To identify a crystal with a minimum direct gap of 1.64 eV (tolerance 0.04 eV) among 8 crystals that contain selenium, candidates were calculated sequentially with PBE in the unnamed plane-wave code. Values of formation energy for each candidate, from earlier calculations, are listed below.

| candidate | structure | formation energy (eV/atom) |
|---|---|---|
| Zn3CdSeS3 | Amm2 | -0.717 |
| ZnCd2Se2S | I-4m2 | -0.656 |
| Na3SbSeS3 | R3m | -0.761 |
| SnSeS | Imma | -0.352 |
| MgZn3Se2S2 | P3m1 | -0.874 |
| MgPb4Te2Se3 | R3m | -0.590 |
| ZnCd5Se6 | R3 | -0.636 |
| SnPb6Se7 | I4/mmm | -0.549 |

Earlier results for crystals that contain selenium show that those with a higher formation energy mostly have a smaller minimum direct gap. This guides the choice of candidates. SnSeS is calculated first and gives 0.43 eV. Below target. Next is Na3SbSeS3, with a lower formation energy (-0.761 eV/atom). Result: 1.66 eV. With this result the target of 1.64 eV is met. This is the crystal sought.